### Matching a set Fermi velocity among crystals of space group P-3m1

Which of 9 crystals of space group P-3m1 has a Fermi velocity of 7.9 ×10⁵ m/s, within 0.2 ×10⁵ m/s? The Fermi velocity is calculated with LDA in GPAW 26.7.0, one candidate at a time.

The volume per atom of each candidate, known from earlier calculations:

| candidate | volume per atom (Å³) |
|---|---|
| Al2Ni | 13.2 |
| LiTiS2 | 14.8 |
| AgAuSn2 | 21.8 |
| InCu3 | 13.8 |
| ZnPtGe2 | 17.1 |
| TaNbC2 | 11.3 |
| NiRu2 | 12.3 |
| ZrMoN2 | 10.6 |
| TiMoC2 | 10.2 |

The choice is guided by earlier results for crystals of space group P-3m1: where the volume per atom is larger, the Fermi velocity is mostly higher as well. AgAuSn2 is run first and yields 10.9 ×10⁵ m/s. Above the target. A smaller volume per atom is tried with ZnPtGe2 (17.1 Å³), which gives 8.0 ×10⁵ m/s. This is the crystal the search was for, and no further candidate is checked.